The task is to find, among 15 point defects in crystals that contain lanthanum, one with a maximum gap near the Fermi level of 4.216 eV, to within 0.100 eV. Each candidate is calculated separately with r2SCAN in the unnamed plane-wave code.

Earlier calculations give the change in volume per atom for every candidate, as listed below.

| candidate | crystal structure | defect | change in volume (%) |
|---|---|---|---|
| La2O3 | P-3m1 | F-doped, cell of 30 atoms | 0.40 |
| Na2La2Si3O10 | I4/mmm | 10% F | 1.01 |
| LaYGeO5 | Pc | N-doped, cell of 32 atoms | 1.28 |
| LaNbO4 | I4_1/a | Ta-doped, cell of 48 atoms | 0.00 |
| LaLuF6 | P2/m | Hf-doped, cell of 32 atoms | -3.55 |
| LaN3O6 | R3m | Sr-doped, cell of 50 atoms | 0.69 |
| LaYO3 | P-3m1 | Hf-doped, cell of 30 atoms | -2.83 |
| LaVO4 | P2_1/c | Hf-doped, cell of 24 atoms | 3.21 |
| La2Lu2Y2O9 | P3m1 | N-doped, cell of 45 atoms | 0.15 |
| LaGaO3 | R-3c | 4.17% P | 3.86 |
| BaLaAlS4 | P2_1/m | Si-doped, cell of 28 atoms | -1.12 |
| LaCO | C2/m | Y-doped, cell of 24 atoms | -2.35 |
| LaY4N5 | R-3m | Se-doped, cell of 30 atoms | 3.71 |
| La2Si2O7 | P2_1/m | N-doped, cell of 44 atoms | 0.93 |
| BaLa2PdO5 | P4/mbm | P-doped, cell of 36 atoms | 3.30 |

Within point defects in crystals that contain lanthanum, the maximum gap near the Fermi level has mostly been smaller where the change in volume per atom is larger, according to earlier results. This rule, limited to point defects in crystals that contain lanthanum, steers the choice of candidates. For Y-doped LaCO, the first candidate, the calculated maximum gap near the Fermi level is 3.358 eV. Since the result lies below the target, we turn to a crystal with a smaller change in volume per atom. This is Hf-doped LaLuF6, at -3.55 %, and it gives 6.485 eV. A straight line through the last two results puts the target at a change in volume per atom of about -2.68 %. Of the candidates left, Hf-doped LaYO3 comes nearest (-2.83 %), and it gives 4.148 eV. This crystal meets the target of 4.216 eV, and the search stops after three runs.